The aim is the share of Bi replaced by Sb at which Bi6Te5Se (P3m1) has a mean nearest-neighbour distance of 3.009 Å, within 0.004 Å. Runs with PBE+D4 in VASP are used to find it. The available settings are limited to 0, 16.7, 66.7, 83.3 and 100 %.

At 0 %, the first result is 3.081 Å. The starting setting lay at the limit of the range, and its value exceeded the target. All remaining candidates lay on one side of it. 66.7 % was tried next and gave 3.024 Å. A linear estimate from the last two results puts the target near 84 %. The closest setting is 83.3 %, which gives 3.010 Å. This is within the tolerance. The search ends after three runs.